## Screening of crystals that contain antimony for a target estimated Vickers hardness

The task was to find which of 13 crystals that contain antimony has an estimated Vickers hardness of 3.5 GPa, within 0.1 GPa. The estimated Vickers hardness was calculated for one candidate at a time with SevenNet-l3i5 in SevenNet 0.13.0. Earlier calculations had given the following values of mean nearest-neighbour distance for the candidates.

| candidate | mean nearest-neighbour distance (Å) |
|---|---|
| Al3GaSb2As2 (Pmm2) | 2.565 |
| In4SbP3 (Amm2) | 2.620 |
| AlGa2Sb2As (P3m1) | 2.585 |
| Ga3SbAs2 (P3m1) | 2.512 |
| Al2GaIn5Sb5P3 (Pm) | 2.598 |
| AlGa3Sb3P (P3m1) | 2.560 |
| Al2SbAs (R3m) | 2.551 |
| GaAlSb2 (Pmn2_1) | 2.679 |
| GaInSb2 (R3m) | 2.751 |
| AlSb (zinc blende) | 2.701 |
| AlGa2In2Sb5 (Imm2) | 2.727 |
| GaIn3Sb4 (P-43m) | 2.777 |
| Al4InSb5 (Cm) | 2.712 |

The candidates were ordered using a trend found in earlier results for crystals that contain antimony: those with a larger mean nearest-neighbour distance mostly had a lower estimated Vickers hardness.

The search started with GaAlSb2, which gave 2.6 GPa. With the result too low, the search moved to a smaller mean nearest-neighbour distance: Al2SbAs (2.551 Å), which gave 3.5 GPa. The requirement was met, and no further crystals were examined.